### Screening crystals that contain lanthanum by minimum direct gap

Among 10 crystals that contain lanthanum, one with a minimum direct gap of 3.65 eV (tolerance 0.07 eV) is sought. Each candidate is calculated separately, optB86b-vdW in VASP 6.6.1. All geometries come from a prior relaxation with PBEsol. The table lists the mean atomic mass, known beforehand, for each candidate.

```
candidate,structure,mean atomic mass (u)
LaLuAl2O6,I-42m,46.4
LaYAl2O6,I-42m,37.8
LaScAl2O6,I-42m,33.4
La2ScAlO6,P4/mmm,44.6
LaScInBiO6,Pm,60.4
LaScAlBiO6,Pm,51.6
LaNbO4,P-4m2,49.3
LaYScBiO6,Pm,57.8
KLaSn2O6,P4/mmm,51.1
LaAlO3,cubic perovskite,42.8
```

The choice of candidates follows a trend seen earlier for crystals that contain lanthanum. Those with a higher mean atomic mass mostly have a smaller minimum direct gap. Starting with LaYScBiO6: 2.08 eV. Too low, so a crystal with a lower mean atomic mass is next: LaAlO3 (mean atomic mass 42.8 u). It gives 3.68 eV. That is within the tolerance around the target of 3.65 eV, so this crystal is the answer. The search took two runs.